## Choice of pressure for a target volume per atom in Sc3InB (Pm-3m)

The question is which pressure gives Sc3InB (Pm-3m) a volume per atom of 20.5 Å³, allowing a deviation of 0.1 Å³. I answer it with VASP, at the LAK level. Only the settings 0, 3, 6 and 12 GPa are open to calculation.

A first calculation at 0 GPa yields 21.2 Å³. With the value too high at this point, I use the fact that pressure lowers the volume per atom. Accordingly I run 3 GPa next, which gives 20.5 Å³. This meets the target of 20.5 Å³ within the tolerance, so no further run is needed.